Screening crystals of space group Cm that contain nitrogen for a chosen value of the Young's modulus

Calculations with PET-OMAD-S+D3(BJ) in UPET are used, one candidate at a time, to find which of 13 crystals of space group Cm that contain nitrogen has a Young's modulus of 291.95 GPa to within 8.00 GPa. For each candidate, the formation energy is already known from earlier calculations and is given in the following table.

| candidate | formation energy (eV/atom) |
|---|---|
| Y2ScAlN4 | -1.7514 |
| YSc2AlN4 | -1.8568 |
| YAl4GaN6 | -1.3230 |
| YSc3InN5 | -1.6933 |
| MgZn2Si3N6 | -0.8216 |
| AlInBN3 | -0.7469 |
| Al5GaP4N2 | -0.5876 |
| Sc2AlGaN4 | -1.4853 |
| YAl2In2N5 | -0.9020 |
| AlGa3InN5 | -0.4268 |
| AlGaInN3 | -0.7391 |
| Al2Ga3InN6 | -0.8322 |
| YSc2Al2N5 | -1.7307 |

As earlier results for crystals of space group Cm that contain nitrogen show, those with a higher formation energy tend to have a lower Young's modulus, which serves as a guide in choosing candidates.

First, AlInBN3 is calculated, giving a Young's modulus of 246.60 GPa. With the value too low, YAl2In2N5 follows, having a lower formation energy of -0.9020 eV/atom. It gives 139.21 GPa. With YAl2In2N5, the result departs from the target rather than approaching it, so formation energy does not account for everything. The search proceeds. Since the value is too low, a crystal with a lower formation energy is chosen next. This is Y2ScAlN4, with -1.7514 eV/atom, and it gives 293.58 GPa. With this result inside the tolerance, the search among crystals ends after three runs.